At which biaxial strain in the (0001) plane does the maximum atomic spin moment of TaFeS4 (P-6m2) come to 1.64 μB? We accept results within 0.01 μB. The calculations use PBE+D3(BJ) in VASP 6.6.1. Only the following settings are possible for the runs: -3, 0, +1.5 and +3 %.

We start at 0 %. The result is 1.51 μB. This is below the target. We cannot yet tell which way to move. A second run at -3 % gives 1.45 μB. The last change made the result worse. So we go to the other side, to +1.5 %. This gives 1.55 μB. The last change was in the right direction. It was not enough, so we go on to +3 %. This gives 1.64 μB. So the target of 1.64 μB is met within the tolerance. It took four runs.